**Reaching a chosen density in GeO2 (rutile) by adjusting the pressure**

This work finds, by PBEsol calculations with Quantum ESPRESSO 7.5, the pressure for which the density of GeO2 (rutile) equals 6.198 g/cm³ to within 0.008 g/cm³. We considered exclusively the values 0, 1.5, 3 and 6 GPa.

We start at 0 GPa and obtain 6.135 g/cm³. The value so far is too low. Since pressure raises the density, the next run uses 3 GPa and gives 6.215 g/cm³. The target lies between the results at 0 GPa and 3 GPa, so 1.5 GPa is tried next. It gives 6.175 g/cm³. The search ends without a match. Results for 1.5 GPa and 3 GPa, which are adjacent settings, bracket the target of 6.198 g/cm³, but both fall outside the tolerance. Of the two, 3 GPa comes closest at 6.215 g/cm³. Linear interpolation places the target near 2.4 GPa.